# Searching crystals of space group P-3m1 for a target maximum zone-centre phonon frequency without LO shift

Among 13 crystals of space group P-3m1, we seek one with a maximum zone-centre phonon frequency without LO shift of 396.84 cm⁻¹, allowing a deviation of 60.00 cm⁻¹. Each candidate is calculated separately with CHGNet 0.3.0, using the chgnet package.

Earlier calculations supply the mean nearest-neighbour distance of the candidates, and the table below gathers these values.

| candidate | mean nearest-neighbour distance (Å) |
|---|---|
| Sr2MnSiO6 | 2.0062 |
| Sr2MnGeO6 | 2.0895 |
| Pb3Se2S | 3.0559 |
| Ga3Pt2 | 2.5793 |
| Fe2Si | 2.3670 |
| La2O3 | 2.4397 |
| MnNi2O3 | 2.1472 |
| K2PtC2 | 2.1148 |
| Li2SnO2 | 2.0991 |
| Ti3CN2 | 2.1257 |
| Rb2PtC2 | 2.1687 |
| Sr2MnPbO6 | 2.1143 |
| Sr2MnSnO6 | 2.1071 |

Since earlier results for crystals of space group P-3m1 show that those with a larger mean nearest-neighbour distance mostly have a lower maximum zone-centre phonon frequency without LO shift, the mean nearest-neighbour distance served as a guide in choosing the next candidate.

Calculating Sr2MnGeO6 first yields a maximum zone-centre phonon frequency without LO shift of 676.88 cm⁻¹.

Being above the target, this calls for a larger mean nearest-neighbour distance. The next candidate is therefore MnNi2O3, whose mean nearest-neighbour distance of 2.1472 Å leads to 381.85 cm⁻¹.

That result matches the target of 396.84 cm⁻¹, so this crystal is the one that was sought.